**Search for a specified maximum zone-centre phonon frequency without LO shift in crystals of three elements**

The aim is to find, among 9 crystals of three elements, one whose maximum zone-centre phonon frequency without LO shift equals 568.79 cm⁻¹ within 10.00 cm⁻¹. Candidates are calculated one at a time with PBEsol, using the unnamed code. Earlier calculations provide the volume per atom of each candidate, listed as follows.

\begin{tabular}{lr}
\hline
candidate & volume per atom (Å³) \\
\hline
HfVMn2 (Heusler) & 13.25 \\
Ga7BAs8 (Pm) & 21.28 \\
Mn2TeSe (R3m) & 27.02 \\
MgCO3 (R-3c) & 9.31 \\
VWN (P4/nmm) & 10.87 \\
NbNi4P2 (P4\_2/mnm) & 11.45 \\
Al2CuAg (P3m1) & 14.97 \\
Li2ZnO4 (I4\_1/amd) & 9.64 \\
ZrTaCu (I4mm) & 16.91 \\
\hline
\end{tabular}

For crystals of three elements, earlier results indicate that the maximum zone-centre phonon frequency without LO shift is mostly lower where the volume per atom is larger. This trend guides the search.

The first candidate is ZrTaCu, with a calculated maximum zone-centre phonon frequency without LO shift of 193.79 cm⁻¹.

To raise the result, we select VWN, with a smaller volume per atom of 10.87 Å³. Its value is 569.61 cm⁻¹.

This matches the target of 568.79 cm⁻¹, so the search ends with this crystal.